In this exercise, the density of 10 crystals that contain iridium is calculated one candidate at a time, using PBEsol in Quantum ESPRESSO 7.5, until one comes within 0.400 g/cm³ of 15.931 g/cm³. We already know the mean atomic mass of all the candidates. The values are listed below.

| candidate | structure | mean atomic mass (u) |
|---|---|---|
| ZrTiIr4 | F-43m | 151 |
| CsRb3CuIrC4 | P3m1 | 69 |
| Al8Cu3Ir | C2 | 50 |
| Li2IrReO6 | R3 | 49 |
| IrRuSi4 | R-3m | 68 |
| GaIr | R-3m | 131 |
| Nb6IrSn | Pm-3 | 109 |
| AuIrS2 | R-3m | 113 |
| Al3Ir | R-3m | 68 |
| NiPt2IrSi4 | Pm | 94 |

Earlier results for crystals that contain iridium show that those with a higher mean atomic mass mostly have a higher density, and we use this to guide the choice.

1. The first candidate is IrRuSi4, whose density comes out at 7.521 g/cm³.
2. This is too low, so the next candidate should have a higher mean atomic mass: GaIr, with 131 u. It gives 15.375 g/cm³.
3. The result is below the target, so we move to a crystal with a higher mean atomic mass. We choose ZrTiIr4 (151 u), which gives 15.673 g/cm³.

This crystal meets the requirement, so no further candidates need to be checked.